Share of Si replaced by Sn as a control on the distance to the site's neighbours of Ti3MoSi4 (Pm)

We want the distance to the site's neighbours of Ti3MoSi4 (Pm) at 2.6828 Å, within 0.0080 Å. Calculations with PET-OMAD-S in UPET tell us which share of Si replaced by Sn achieves this. The answer has to come from a fixed set of settings, because runs are possible only at 0, 6.25, 12.5 and 25 %.

A first calculation at 12.5 % gives 2.7098 Å. Too high. With only one run we lack a direction, so we calculate at 0 % and find 2.5474 Å. The runs at 0 % and 12.5 % lie on either side of the target. We therefore calculate at 6.25 % and find 2.6779 Å. This is within the tolerance, so the search stops here.